Searching crystals that contain antimony for a target bulk modulus

Which of 14 crystals that contain antimony has a bulk modulus of 64.5 GPa, within 3.0 GPa? We calculate the bulk modulus for one candidate at a time with PBEsol in VASP 6.6.1.

The table below lists the mean nearest-neighbour distance of each candidate from earlier calculations.

```
candidate    structure  mean nearest-neighbour distance (Å)
Ga2In3Sb5           C2                                2.703
AlGaSbP           Pmm2                                2.463
Ta2SbAsO8           P1                                1.912
AlB2SbP2          P3m1                                2.120
NiCuSb2          P-3m1                                2.564
Mg3SbAs           C2/m                                2.717
AlB2Sb2P         I-4m2                                2.231
BiSbTe            P3m1                                3.034
Ga2In2SbAs3         Cm                                2.531
Ga5Sb2As2P         R3m                                2.464
In4SbAs3          Amm2                                2.660
AlGaBiSb          P3m1                                2.690
Li4Zn4Sb3P       P-43m                                2.574
Sb2TeSeS        P2_1/m                                2.752
```

Among crystals that contain antimony, a larger mean nearest-neighbour distance has mostly gone with a lower bulk modulus in earlier results. The search uses this to choose candidates.

For Li4Zn4Sb3P, the first candidate, the calculation gives 51.1 GPa. The value is too low. AlGaSbP, with a smaller mean nearest-neighbour distance of 2.463 Å, comes next and gives 65.9 GPa. The search ends with this crystal, which meets the target after two runs.